# Identification of a crystal with a specified minimum direct gap among crystals that contain selenium

This search concerns 10 crystals that contain selenium, of which one with a minimum direct gap within 0.050 eV of 1.293 eV is to be found. Each candidate is evaluated separately in GPAW 26.7.0 with PBE+D3. The geometries were taken from an earlier relaxation with LDA. The mean atomic mass is known for all candidates, as shown in the table.

| candidate | mean atomic mass (u) |
|---|---|
| MgZnSe2 (P6_3mc) | 62 |
| Mg2Cd2SeS3 (Pmm2) | 56 |
| Be2Cd2SeS3 (Pmm2) | 52 |
| Li2In2Se3S (C2) | 64 |
| ZnCdTeSe (Pmm2) | 96 |
| In2Au2Se3S (C2) | 112 |
| BeCdTeSe (Pmm2) | 82 |
| Zn3SeS2 (Cc) | 57 |
| Zn2Cd2SeS3 (Pmm2) | 66 |
| Mg3SeS2 (P-3m1) | 36 |

The choice of candidates is guided by earlier results for crystals that contain selenium, in which a higher mean atomic mass mostly goes with a smaller minimum direct gap. A first calculation for BeCdTeSe gave a minimum direct gap of 1.157 eV. To bring the value up, the next pick had a lower mean atomic mass. It was Zn2Cd2SeS3, whose mean atomic mass was 66 u, and the result was 1.293 eV. The result lies within the tolerance, and the crystal is taken as the one that was looked for.